For Si7Sn (P3m1), the strain along [0001] under uniaxial stress giving a volume per atom of 21.99 Å³, to within 0.03 Å³, was sought through a series of calculations with SCAN in VASP. At no setting other than 0, +1.2, +2.4 and +3.6 % was a run possible.

The run at 0 % came first and gave 21.61 Å³.

The result up to this point was too low. Because stretching a crystal usually gives it more volume, the setting was changed to +2.4 %. This gave 21.98 Å³. This lay within the tolerance, and no further settings were tried.